**Share of Sr replaced by Ca needed for a chosen density in Sr2LiPt (Cm)**

Goal: find the share of Sr replaced by Ca that gives Sr2LiPt (Cm) a density of 4.97 g/cm³, to within 0.03 g/cm³. Each run is a PBEsol calculation in the unnamed plane-wave code. Calculations exist for 0, 33.3, 50, 83.3 and 100 % and for no other settings.

The first run, at 50 %, gives 4.70 g/cm³. That is too low. We need a second point to see the trend and choose 100 %. The result is 4.37 g/cm³. A straight line through the last two runs reaches the target near 9 %. The closest available setting is 0 %, which gives 4.98 g/cm³. The value is close enough. The search ends after three runs.